### Crystals of space group Fmm2 that contain nitrogen: screening by minimum direct gap

Goal: which of 8 crystals of space group Fmm2 that contain nitrogen has a minimum direct gap of 3.7 eV, within 0.1 eV? Minimum direct gap calculated one candidate at a time, with HSE06@PBE in GPAW 26.7.0. Note on geometry. Relaxed earlier with rev-vdW-DF2, a different method.

Table of candidates with their known mean atomic mass:

| candidate | mean atomic mass (u) |
|---|---|
| GaN | 42 |
| B8PN7 | 13 |
| B8AsN7 | 16 |
| AlB2N3 | 15 |
| In2B3N5 | 33 |
| Al2B3N5 | 16 |
| B8SbN7 | 19 |
| BN | 12 |

Among crystals of space group Fmm2 that contain nitrogen, earlier results link a higher mean atomic mass to a smaller minimum direct gap in most cases. The choice follows this.

BN first. Result: 5.9 eV. Too high. Next comes GaN, whose mean atomic mass is higher at 42 u. Its result is 2.9 eV. Linear estimate for mean atomic mass: 34 u. In2B3N5 is closest among those left, with 33 u. Value 3.7 eV. This crystal is the one we wanted. Search done after three runs.